Using PBEsol in VASP, we look for the pressure that brings the entropy at 298 K of HfAlPd2 (Heusler) to 39.81 J/(K·mol of atoms), within 0.20 J/(K·mol of atoms). The set of allowed settings is limited to 0, 4, 8 and 16 GPa.

The search begins with a run at 0 GPa, which gives 41.19 J/(K·mol of atoms). The first run used a setting at one end of the range, and its value came out too high. Only settings on one side remain, so the next run uses 4 GPa. It gives 39.94 J/(K·mol of atoms). That is close enough to 39.81 J/(K·mol of atoms), and no further runs are needed.